Among 9 crystals of space group P4/mmm that contain platinum, one with a net spin moment per atom of 0.548 μB, within 0.040 μB, is sought. Candidates are calculated one at a time with PBEsol in Quantum ESPRESSO 7.5. The crystal structures were relaxed beforehand with PBE.

Each candidate's density of states near the Fermi level is known from earlier calculations and appears in the following table.

```
candidate  DOS within 0.2 eV of the Fermi level (states/eV per atom)
Ni2PdPt                                                          1.6
NiPt                                                             1.5
CoPt                                                             1.2
Co2NiPt                                                          1.1
FePt                                                             0.7
NiAgPt2                                                          1.1
MnFePt6                                                          0.8
FeNiPt2                                                          0.8
Fe2PdPt                                                          0.7
```

For crystals of space group P4/mmm that contain platinum, earlier results show that the net spin moment per atom is mostly smaller when the density of states near the Fermi level is higher, so the next candidate is chosen with that in mind.

The first calculation, for Co2NiPt, gives 1.206 μB.

The result is too high. Next is NiPt, whose density of states near the Fermi level is higher at 1.5 states/eV per atom, and it gives 0.556 μB.

This crystal is the one that was looked for, so the search ends here.